### K2Zn6O7 (P4_2/mnm): biaxial strain in the (001) plane required for a target density

At what biaxial strain in the (001) plane does the density of K2Zn6O7 (P4_2/mnm) come to 5.06 g/cm³, within 0.01 g/cm³? This is settled by calculations with r2SCAN in VASP 6.6.1. Calculations are available only at -2.4, -1.6, -0.8 and 0 %.

The initial run at 0 % yields 4.94 g/cm³. Since stretching a crystal usually lowers its density and the present value is too low, −1.6 % is the natural next setting. It yields 5.02 g/cm³. Drawn through the last two runs, a straight line meets the target at about −2.40 %. The next run is at −2.4 %, the nearest setting, and gives 5.06 g/cm³. The result meets the target of 5.06 g/cm³ within the tolerance, so the search stops here.

In order of execution, the runs are as follows.

```
strain (%)  density (g/cm³)
0                      4.94
−1.6                   5.02
−2.4                   5.06
```